**Screening films with (001) faces by ionisation energy**

Goal: an ionisation energy of 6.692 eV, within 0.200 eV, among 10 films with (001) faces. The ionisation energy comes from PBEsol calculations in SIESTA 5.4.2, one candidate at a time. The crystal structures had been relaxed with r2SCAN before these calculations.

Earlier calculations provide the band gap for all candidates, listed here.

```
candidate	crystal structure	film	band gap (eV)
LuVO4(001)	I4_1/a	11.0 Å	2.52
MgH2(001)	rutile	9.0 Å	3.26
Ta2O5(001)	C2/c	13.4 Å	2.80
Cu2S(001)	P4_32_12	7.8 Å	1.10
ZnSb(001)	Pbca	12.1 Å	0.36
NaSb(001)	P2_1/c	5.5 Å	1.24
MgZnO2(001)	I4_1/amd	8.5 Å	1.59
Sr2PdO3(001)	Immm	12.7 Å	0.21
Y2HfO5(001)	Cmcm	5.4 Å	2.88
YWN3(001)	C2/c	5.8 Å	1.70
```

For films with (001) faces, those whose band gap is larger have mostly had an ionisation energy that is higher as well, according to earlier results. That guides which candidate comes next.

YWN3(001) is calculated first and gives 5.117 eV. That is too low, so the next candidate should have a larger band gap: Ta2O5(001), with 2.80 eV. It gives 8.139 eV. A linear estimate from the last two results gives a band gap of about 2.27 eV. The closest remaining candidate is LuVO4(001) (2.52 eV). Its result is 7.243 eV. Summary after three runs: the search found no crystal. With 6.692 eV as the target, the search rule and the results in hand place the wanted band gap between 1.70 eV and 2.52 eV, and no remaining candidate has a value there. The closest result was 7.243 eV, for LuVO4(001).